Using PBE in VASP, calculate the density of 13 crystals that contain cadmium one by one until one comes to 5.25 g/cm³ within 0.10 g/cm³. Known mean atomic mass for all candidates:

| candidate | structure | mean atomic mass (u) |
|---|---|---|
| Cd3SeS2 | P3m1 | 80 |
| CdF2 | rutile | 50 |
| Cd3Hg2Se5 | I-4m2 | 113 |
| MgCd3Se3 | P3m1 | 85 |
| Zn3CdS4 | P-43m | 55 |
| Cd2I3 | P-6m2 | 121 |
| Cd2O | P-3m1 | 80 |
| MgCd2Te3 | P-3m1 | 105 |
| Mg4CdS3 | P-43m | 38 |
| MgCd3Se4 | P-4m2 | 85 |
| Na6Cd2Mo | P6/mmm | 51 |
| Mg3CdSe4 | Pmn2_1 | 63 |
| Mg2CdS | P6/mmm | 48 |

Earlier results for crystals that contain cadmium show that those with a higher mean atomic mass mostly have a higher density. Used this to choose the next candidate.

Run 1: Mg3CdSe4, with a density of 3.78 g/cm³. The value is too low, so the next pick has a higher mean atomic mass. MgCd3Se3, with 85 u, gives 5.23 g/cm³. This is the crystal sought (target 5.25 g/cm³). Search stopped after two runs.